At which pressure does the lattice parameter c of Li5Cl2F3 (R-3m) come to 37.6349 Å, within 0.0700 Å? We answer this with r2SCAN calculations in VASP. We can only run the calculation at 0, 1.5, 3 and 6 GPa.

The starting point is 0 GPa, with a result of 38.2021 Å. With the value too high at this point, the physics helps: pressure usually shortens the lattice parameters. Following that, the next setting is 1.5 GPa, which gave 37.8413 Å.

A straight line through the last two runs reaches the target at about 2.4 GPa. The nearest available setting is 3 GPa, which gives 37.4669 Å. This one does not resolve. The target, 37.6349 Å, falls between the results for the neighbouring settings 1.5 GPa and 3 GPa, and both are outside the tolerance. 3 GPa is the closer of the two, giving 37.4669 Å. A straight-line estimate places the target at about 2.3 GPa.

Here is a summary of all the runs above, listed in the order we ran them.

<table>
<tr><th>pressure (GPa)</th><th>c (Å)</th></tr>
<tr><td>0</td><td>38.2021</td></tr>
<tr><td>1.5</td><td>37.8413</td></tr>
<tr><td>3</td><td>37.4669</td></tr>
</table>